The task is to find the strain along [110] under uniaxial stress at which the density of AgSbSe2 (P4/mmm) reaches 7.12 g/cm³, within 0.01 g/cm³. We answer this with LDA calculations in SIESTA 5.4.2. Runs can only be done at the following settings: -0.75, 0, +0.75 and +1.5 %.

We start at 0 % and get 7.10 g/cm³.

We know that stretching a crystal usually lowers its density. With the current value too low, that points towards −0.75 %, and the run there gives 7.13 g/cm³.

The result lies within the tolerance, which completes the search.